### Maximum zone-centre phonon frequency without LO shift across crystals that contain scandium and the search for a target value

The question here is which of 12 crystals that contain scandium has a maximum zone-centre phonon frequency without LO shift of 773.44 cm⁻¹, within 20.00 cm⁻¹. The maximum zone-centre phonon frequency without LO shift is calculated with PBEsol in the unnamed code, one candidate at a time. Here is the volume per atom of each candidate, as known from earlier calculations:

| candidate | volume per atom (Å³) |
|---|---|
| ScBAsP (R3m) | 18.5 |
| Sc3GaInN5 (Imm2) | 11.1 |
| ScIn3N4 (P-43m) | 15.1 |
| ScAgS2 (P3m1) | 20.1 |
| Ba2ScRuO6 (Fm-3m) | 13.2 |
| Sc2ReO5 (P4/n) | 10.9 |
| ScGa3 (Cu3Au type) | 16.6 |
| Sc3AlInN5 (R3m) | 10.9 |
| ScInN2 (Pmn2_1) | 14.8 |
| Y2ScAlN4 (Cm) | 12.3 |
| ScB2 (P6/mmm) | 9.8 |
| Sc2Si2O7 (C2/m) | 11.5 |

Earlier results for crystals that contain scandium show that those with a larger volume per atom mostly have a lower maximum zone-centre phonon frequency without LO shift, so I used that to guide the choice.

The first candidate was ScInN2, with a maximum zone-centre phonon frequency without LO shift of 618.42 cm⁻¹. Since the result is below the target, I moved to a smaller volume per atom and took Y2ScAlN4 (12.3 Å³), which gave 620.08 cm⁻¹. That is too low, so the next candidate has a smaller volume per atom: ScB2, with 9.8 Å³. It gave 767.79 cm⁻¹. Since that is close enough to 773.44 cm⁻¹, this crystal is the one the search was meant to find, and the search ends after three runs.